Target: band gap of CdO (zinc blende) equal to 0.8 eV ± 0.1 eV, varying the thickness of a film with (110) faces. Method: PBEsol, run in Quantum ESPRESSO 7.5. Only the settings 5.4, 7.2, 9 and 10.8 Å can be computed.

At 10.8 Å the calculation yields 0.4 eV. With 9 Å, the next run gives 0.5 eV. This setting was chosen because the first run, made at the outermost available setting, gave a value below the target, which leaves settings on one side only. Since the value approached the target without reaching it, the setting is moved further, to 5.4 Å, giving 0.8 eV. The tolerance is met, and no further runs are needed. The search took three runs.